Screening crystals of four elements by band gap

This memo tracks a search through 13 crystals of four elements for a band gap of 2.41 eV, within 0.20 eV. Each candidate is run separately with PBE0 in VASP. The crystal structures had been relaxed beforehand with PBEsol.

Each candidate's mean atomic mass is known beforehand and is listed here.

```
candidate	mean atomic mass (u)
Zn3Hg3Te5Se (P31m)	126.24
Cs2ScAsSe (P-6m2)	92.93
SrZrAl2O6 (R32)	32.88
Mg3ZnSi4As8 (P1)	53.13
Sc2AlInO6 (P-6m2)	32.77
Sr2ZrHfO6 (I4/m)	54.09
Cu2ZnSnSe4 (I-42m)	78.38
Cs2GaCuCl6 (P-3m1)	61.18
Mg2SiSnAs4 (I-4)	61.89
HfSnPb2O6 (P4/mmm)	80.76
CsRbSnF6 (P3m1)	50.12
ZrHfTi2O8 (P-1)	41.12
AlInCu2Te4 (I-4)	97.41
```

Within crystals of four elements, the band gap is mostly smaller when the mean atomic mass is higher, based on earlier results. We lean on that here.

1. We start with SrZrAl2O6. Its band gap is 5.89 eV.
2. The result is above target, so a higher mean atomic mass is called for. Cu2ZnSnSe4 has 78.38 u and comes out at 1.26 eV.
3. From the last two runs, a linear estimate suggests a mean atomic mass near 67.08 u. Mg2SiSnAs4 is closest among the rest at 61.89 u, and it comes out at 2.51 eV.

The search is done, since this crystal is the match. Total: three runs.